**BN (single layer): adjusting share of N replaced by P to obtain a required electron affinity**

This brief records a search for the share of N replaced by P that brings the electron affinity of BN (single layer) to 2.062 eV, to within 0.200 eV, using PBEsol as implemented in VASP 6.6.1. The runs were restricted to 0, 16.7, 50, 83.3 and 100 %, and no other settings can be evaluated.

Starting at 50 %, the value obtained is 3.241 eV.

The value exceeds the target, and one run alone does not indicate the direction of change. A second run at 16.7 % yields 2.131 eV. The value is sufficiently close to the target of 2.062 eV, and the search is complete after two runs.